## Finding a target substitution energy among antimony-doped crystals that contain silicon

Question for this entry: which of the 10 antimony-doped crystals that contain silicon reaches a substitution energy of 0.736 eV (within 0.100 eV)? Each candidate gets its own LDA calculation in VASP.

The distance to the site's neighbours for every candidate is known from previous runs. Here they are:

```
candidate  crystal structure                      defect  mean distance to neighbours (Å)
Si5GeN8                  I-4  Sb-doped, cell of 28 atoms                            2.092
Si7Ge                    R3m  Sb-doped, cell of 32 atoms                            2.547
Si2Ge                   P3m1  Sb-doped, cell of 36 atoms                            2.564
SiGe                    P3m1  Sb-doped, cell of 24 atoms                            2.593
SiGe4Sn3               P-43m  Sb-doped, cell of 32 atoms                            2.657
NbSiC2                P6_3mc  Sb-doped, cell of 32 atoms                            2.121
Si3Ge3N8                  C2  Sb-doped, cell of 28 atoms                            2.053
Si2GeN4                  R3m  Sb-doped, cell of 28 atoms                            2.006
Si                  I4_1/amd  Sb-doped, cell of 48 atoms                            2.752
Co3NiSi8               Pm-3m  Sb-doped, cell of 24 atoms                            2.395
```

I go by a trend among antimony-doped crystals that contain silicon: a larger distance to the site's neighbours usually comes with a lower substitution energy.

Candidate 1 is Sb-doped Si7Ge. Result: 0.951 eV.

That is too high, so next is a crystal with a larger distance to the site's neighbours: Sb-doped SiGe, at 2.593 Å. It gives 0.950 eV.

Too high. I moved to Sb-doped SiGe4Sn3, whose distance to the site's neighbours is larger (2.657 Å), and got 0.696 eV.

This is within tolerance, so the search ends here after three runs.